# Tuning the volume per atom of MoSiGe (Cmmm) through the strain along [001] under uniaxial stress

Calculations with PET-MAD-S 1.6 in UPET are used to find the strain along [001] under uniaxial stress at which MoSiGe (Cmmm) has a volume per atom of 14.267 Å³, to within 0.030 Å³. The choice is limited to -2.4, -1.2, 0, +1.2 and +2.4 %, because runs were possible only at these settings.

Starting at 0 % gives a value of 14.131 Å³. Up to this point the value was too low. It is known that stretching a crystal usually gives it more volume, so the search moved to +2.4 % and obtained 14.410 Å³. A linear estimate from the last two runs puts the target at about +1.2 %, so the next run is at +1.2 %, the nearest setting available. It gives 14.264 Å³. This result, 14.264 Å³ at +1.2 %, lies close enough to 14.267 Å³, and the search stops here.